### Looking through films with (010) faces that contain arsenic for a target value of electron affinity

Goal: among 12 films with (010) faces that contain arsenic, find one with an electron affinity of 3.70 eV (tolerance 0.04 eV). Each candidate is calculated separately in GPAW 26.7.0 at the r2SCAN level. Relaxation of the structures was done separately, with PBE, before the runs listed here.

Listed here: band gap for every candidate, taken from earlier calculations.

```
candidate            crystal structure                     film  band gap (eV)
AlGa5As6(010)                       Cm                    6.1 Å           0.63
Al3GaAs3P(010)                      Cm                    4.0 Å           2.25
Ga3As2P(010)                      Imm2                    6.0 Å           0.71
Al2GaAsP2(010)                    Imm2                   17.8 Å           1.32
AlGaInAs3(010)                       –  10 Å, As at the surface           1.09
Al2Ga2InAs5(010)                    Cm                    4.1 Å           2.07
AlIn4As5(010)                       Cm                    8.6 Å           1.28
In4SbAsP2(010)                      Cm                   10.9 Å           1.01
Al5Ga5In5As9P6(010)                  –   10 Å, P at the surface           1.11
Ga5SbAs4(010)                       Cm                    4.1 Å           1.65
Ga4SbAs2P(010)                      Cm                    4.1 Å           1.74
AlGaSbAs(010)                       Cm                    4.2 Å           1.91
```

For films with (010) faces that contain arsenic, earlier results link a larger band gap with a smaller electron affinity in most cases. Candidates are picked with this in mind.

The first calculation, for Ga5SbAs4(010), gives 3.76 eV.

Since the value is too high, a crystal with a larger band gap is chosen next. This is Ga4SbAs2P(010), with 1.74 eV, and it gives 3.72 eV.

That matches. Search done after two runs.